Selecting a crystal by band gap among crystals that contain oxygen

Among 8 crystals that contain oxygen, a crystal with a band gap of 5.8 eV, within 0.2 eV, is sought. Each band gap comes from a vdW-DF-cx calculation in VASP, done one candidate after another. Structures used here come from an earlier relaxation with r2SCAN.

Each candidate's mean atomic mass is known beforehand and shown in the table below.

| candidate | structure | mean atomic mass (u) |
|---|---|---|
| Ag3SbO4 | P-43n | 64 |
| BPO4 | I-4 | 18 |
| TiNbV2O8 | Cmmm | 31 |
| Al2TeO2 | I4/mmm | 43 |
| HfO2 | Pnma | 70 |
| GaPO4 | I-4 | 27 |
| AlPO4 | I-4 | 20 |
| InCuSnO4 | Imma | 52 |

For crystals that contain oxygen, earlier results indicate that the band gap is mostly smaller where the mean atomic mass is higher, which informs the choice of candidate.

Ag3SbO4 is the first candidate. Its band gap is 0.0 eV. Since the result is too low, GaPO4 is chosen for its lower mean atomic mass (27 u). It gives 4.9 eV. Drawing a straight line through the last two results points to a mean atomic mass of about 20 u. AlPO4, with 20 u, is nearest among those left and gives 5.9 eV. Here the result falls within the tolerance, identifying this crystal as the one looked for.